Search among films with (11-20) faces for a specified electron affinity

Which of 13 films with (11-20) faces has an electron affinity of 4.109 eV, within 0.070 eV, was determined by calculating the electron affinity of the candidates one by one with HSE06 in VASP. All calculations were performed on geometries previously relaxed with PBEsol.

The band gap of each candidate, as known from earlier calculations, is listed in the following table.

```
candidate,crystal structure,film,band gap (eV)
Al2BiAs(11-20),R3m,4.2 Å,2.14
Sn2PbSe3(11-20),P-3m1,4.2 Å,1.76
Mg3ZnO4(11-20),R-3m,4.5 Å,2.08
KLuF4(11-20),R-3m,7.8 Å,8.29
GaInSb2(11-20),P3m1,4.5 Å,1.90
GeSn2Te2S(11-20),P3m1,4.2 Å,1.55
Si3Ge2Sn(11-20),P3m1,"8.1 Å, H-capped",1.83
YAlN2(11-20),R-3m,4.8 Å,1.22
MgHgTeSe(11-20),R3m,11.1 Å,1.72
AlGaSbP(11-20),P3m1,6.1 Å,1.03
MgTe(11-20),wurtzite,16.0 Å,3.41
Zn3CdHgS5(11-20),R3m,7.8 Å,2.72
AlGaSbAs(11-20),R3m,10.5 Å,1.13
```

Candidates were selected with the help of earlier results for films with (11-20) faces, which show that a larger band gap mostly coincides with a smaller electron affinity. For Al2BiAs(11-20), the first candidate, the electron affinity was calculated as 3.317 eV. Since the value fell short of the target, AlGaSbP(11-20), with a smaller band gap of 1.03 eV, was calculated next, yielding 4.413 eV. A straight line through the last two results put the target at a band gap of about 1.34 eV. Of the candidates left, YAlN2(11-20) came nearest, at 1.22 eV, and gave 2.437 eV. As the value was too low, AlGaSbAs(11-20) was taken next because of its smaller band gap of 1.13 eV. A value of 4.110 eV was obtained. The target is met by AlGaSbAs(11-20), with a value of 4.110 eV, after four runs.